Target minimum direct gap within crystals of four elements: candidate search

The search covers 9 crystals of four elements, with a target minimum direct gap of 1.6 eV and a tolerance of 0.1 eV. Calculations are made with LAK in VASP, one candidate at a time.

Values of formation energy already calculated for the candidates are collected in the following table.

```
candidate  structure  formation energy (eV/atom)
Ba2ScTaO6     P4/mmm                      -3.501
KSeCN           Pbcm                      -0.486
InBSbP          P3m1                       0.026
AlGa2BN4          Pm                      -0.857
KScHf2O6        Amm2                      -3.481
AlBSbP          P3m1                      -0.149
Li2HIO          Pnma                      -1.638
HfGe2SnO8       Cmm2                      -2.370
GaBSbP          P3m1                      -0.105
```

In choosing among the candidates, use is made of the observation that, for crystals of four elements, a higher formation energy mostly goes with a smaller minimum direct gap.

1. For GaBSbP, the first candidate, the minimum direct gap comes out as 1.3 eV.
2. This is too low, so a crystal with a lower formation energy is taken next: KSeCN, with -0.486 eV/atom. It gives 4.2 eV.
3. From a straight line through the two latest results, a formation energy of about -0.144 eV/atom is expected. Of the remaining crystals, AlBSbP (-0.149 eV/atom) is nearest, giving 1.6 eV.

This crystal is therefore the one that was sought, and the search ends.